### Searching among crystals that contain molybdenum for a crystal with a given volume per atom

Here I look among 9 crystals that contain molybdenum for one with a volume per atom of 14.48 Å³ within 0.20 Å³, calculating each candidate in turn with PBE in VASP 6.6.1. I use the known mean atomic mass of the candidates, given in the following table.

| candidate | mean atomic mass (u) |
|---|---|
| MoGeO4 (Cmmm) | 38.76 |
| TaAlWMo (F-43m) | 121.93 |
| Ta3MoSi4 (Pm) | 93.89 |
| PtMoPb2F12 (C2/m) | 58.34 |
| Nb3MoN4 (P-6m2) | 53.84 |
| IrRuMo2O8 (Cmmm) | 51.10 |
| TiTaMo2 (Heusler) | 105.18 |
| Mn4Ru5Mo6 (P4_2/mnm) | 86.72 |
| NbNi6Mo (P2_1/m) | 67.63 |

Earlier results for crystals that contain molybdenum show that those with a higher mean atomic mass mostly have a larger volume per atom. I use this to choose the next candidate.

I begin with NbNi6Mo and get a volume per atom of 12.13 Å³. Too low. I move to a higher mean atomic mass and choose Ta3MoSi4 (93.89 u), which gives 15.21 Å³. I draw a straight line through the last two results. It meets the target at a mean atomic mass near 87.67 u, so I take Mn4Ru5Mo6, with 86.72 u, and get 14.49 Å³. With this I have found the crystal for the target of 14.48 Å³ after three runs.